# Worked example: choosing among crystals of four elements by minimum direct gap

Using r2SCAN calculations in the unnamed plane-wave code, one crystal at a time, we look among 10 crystals of four elements for a minimum direct gap of 1.75 eV, within 0.10 eV. Earlier calculations give the mean nearest-neighbour distance of each candidate, as listed in the table below.

```
candidate   structure  mean nearest-neighbour distance (Å)
AlGa5As2P4         Cm                               2.3746
K2TaAsO6        Fm-3m                               2.0397
LaAgSO         P4/nmm                               2.5297
K4NbSbO6           P3                               2.1682
Sr4GeSnO8        C2/m                               2.0900
K2ZnCdP2        P-6m2                               2.7984
Sc3AlGa2N6         Cm                               1.9711
InCu2BS4          I-4                               2.1070
Ba2TiPbO6        P4mm                               2.1448
NbMnAlCo        F-43m                               2.5585
```

Earlier results for crystals of four elements show that mean nearest-neighbour distance and minimum direct gap mostly move in opposite directions, so that a larger mean nearest-neighbour distance tends to go with a smaller value of minimum direct gap. We use this to guide the choice among the candidates.

The search opens with Sr4GeSnO8, whose minimum direct gap is 3.53 eV. Since the result is too high, we choose NbMnAlCo, whose mean nearest-neighbour distance of 2.5585 Å is larger. The calculation gives 0.44 eV. If the last two results are joined by a straight line, the target falls at a mean nearest-neighbour distance of about 2.3599 Å. The remaining candidate closest to this is AlGa5As2P4, with 2.3746 Å, and we find 1.77 eV. This is the crystal we were looking for, and it took three runs to find it.